**Target minimum direct gap of MgSiO3 (R3c) and the strain along [0001] under uniaxial stress that yields it**

Calculations with HSE06@PBE in GPAW 26.7.0 determine at which strain along [0001] under uniaxial stress the minimum direct gap of MgSiO3 (R3c) comes to 6.602 eV within 0.030 eV. We relax all crystal structures with PBE before these calculations. The available settings are limited to -3, -1.5, 0, +1.5 and +3 %.

At 0 %, the first calculation yields 7.071 eV. Since one run alone does not reveal the direction and the value is too high, we try +1.5 % next and obtain 6.847 eV. A straight line through the last two runs reaches the target at about +3.1 %. The nearest available setting is +3 %, which gives 6.588 eV. The search therefore ends after three runs, since the result falls within the tolerance.